# Search among crystals of four elements for a given density

The question is which of 14 crystals of four elements reaches a density of 4.843 g/cm³ to within 0.200 g/cm³. Candidates are calculated one after another with PBE in VASP.

Already available for all candidates is the mean atomic mass, tabulated below.

```
candidate,structure,mean atomic mass (u)
Ti3VSi3Ge,Pm,43.93
AlGa4Sb2P3,Cm,64.23
Zr2Co2BiSb,R3m,105.18
YScGa4N6,Cm,41.40
CaZnCr4S8,F-43m,40.71
HfSi2GeO8,R3m,36.27
Cu2SiSnO4,P-3m1,42.24
CaIrS2O,Cmcm,62.48
In6Sb2P3N,P3m1,86.61
KAu4GeSn,Ima2,145.47
TiAlCuRh,P4mm,60.33
Ti4AlInN2,P-6m2,45.16
Al3InAs3N,Cm,54.32
RbLiNb2O6,R32,37.42
```

Earlier results for crystals of four elements show that those with a higher mean atomic mass mostly have a higher density. This guides the choice of candidates.

The first candidate is Ti4AlInN2, and its density comes out at 5.397 g/cm³.

The result exceeds the target. The next candidate therefore has a lower mean atomic mass: HfSi2GeO8 (36.27 u), which gives 2.843 g/cm³.

Estimate (straight line through the last two results): mean atomic mass about 43.23 u. Nearest remaining: Ti3VSi3Ge (43.93 u). Result: 4.916 g/cm³.

The result matches the target of 4.843 g/cm³, so this crystal is the one looked for, found after three runs.